# Search among crystals of the CsCl type for a target bulk modulus

Candidates are taken from 9 crystals of the CsCl type and calculated one by one with VASP at the PBE level, until one has a bulk modulus within 7.0 GPa of 185.9 GPa.

The mean nearest-neighbour distance of each candidate is known from earlier calculations:

| candidate | mean nearest-neighbour distance (Å) |
|---|---|
| MgSc | 3.115 |
| BaSr | 4.245 |
| InI | 3.670 |
| CaPd | 3.065 |
| AlPt | 2.675 |
| ReMo | 2.715 |
| ZrRu | 2.832 |
| ZrCu | 2.834 |
| MgCd | 3.040 |

For crystals of the CsCl type, earlier results indicate that the bulk modulus is mostly lower where the mean nearest-neighbour distance is larger. Candidates are selected accordingly.

The search starts with MgCd, which gives 43.1 GPa. Below target. A candidate with a smaller mean nearest-neighbour distance is taken: ReMo, mean nearest-neighbour distance = 2.715 Å, giving 312.0 GPa. A straight line through the last two results puts the target at a mean nearest-neighbour distance of about 2.867 Å. Of the candidates left, ZrCu comes nearest, at 2.834 Å, and it gives 118.0 GPa. Linear estimate from the last two results: mean nearest-neighbour distance ≈ 2.792 Å. Nearest remaining candidate: ZrRu (2.832 Å), result 183.3 GPa. The result matches 185.9 GPa, so this crystal is the one sought. The search ends after four runs.